Biaxial strain in the (0001) plane as a means of setting the volume per atom of GeSnSe2 (R-3m)

At what biaxial strain in the (0001) plane does the volume per atom of GeSnSe2 (R-3m) reach 23.55 Å³, within 0.02 Å³? We answer this with PBEsol calculations in Quantum ESPRESSO. Runs are limited to -1, -0.5, 0, +0.5 and +1 %, and no intermediate settings are available.

A first calculation is made at 0 % and gives 23.79 Å³. Physically, stretching a crystal usually gives it more volume. As the value so far is too high, the next run was made with -0.5 %, which yields 23.66 Å³.

Drawing a straight line through the two most recent points gives about -0.92 % for the target. The closest setting we can use is -1 %, and it yields 23.54 Å³. This agrees with the target of 23.55 Å³ within the tolerance, and the search ends after three runs.